## Selecting among crystals of space group Cmmm that contain platinum by degree of spin polarisation near the Fermi level

The aim here is to find which of 15 crystals of space group Cmmm that contain platinum has a degree of spin polarisation near the Fermi level of 41.71 % within 3.00 %, calculating the degree of spin polarisation near the Fermi level with PBEsol in VASP 6.6.1 for one candidate at a time.

For each candidate, the volume per atom is already known from previous calculations and is shown below.

| candidate | volume per atom (Å³) |
|---|---|
| Fe2Ni5Pt | 11.30 |
| Fe4Co2NiPt | 11.51 |
| CoNi2Pt | 11.77 |
| Al4CoPtRh2 | 13.00 |
| TiPt2 | 14.89 |
| MnFe2Ni2Pt3 | 12.83 |
| MnNi2Pt3Ru2 | 13.12 |
| Fe2Ni2PdPt3 | 13.11 |
| Fe2CoNi2Pt3 | 12.58 |
| MnNi2Pd2Pt3 | 13.56 |
| MnPt7 | 14.77 |
| CoNiPt2 | 12.82 |
| Fe2PdPt | 13.28 |
| FePt3 | 14.34 |
| Ni3Pt | 11.74 |

Since earlier results for crystals of space group Cmmm that contain platinum mostly pair a larger volume per atom with a lower degree of spin polarisation near the Fermi level, candidates were chosen with this in mind.

The first candidate is Fe2Ni5Pt, whose degree of spin polarisation near the Fermi level comes out as 59.25 %. The value is too high, which points to a crystal with a larger volume per atom, and Fe2CoNi2Pt3, whose volume per atom is 12.58 Å³, yields 40.47 %. The value is close enough to 41.71 % to identify this crystal as the one sought, after two runs.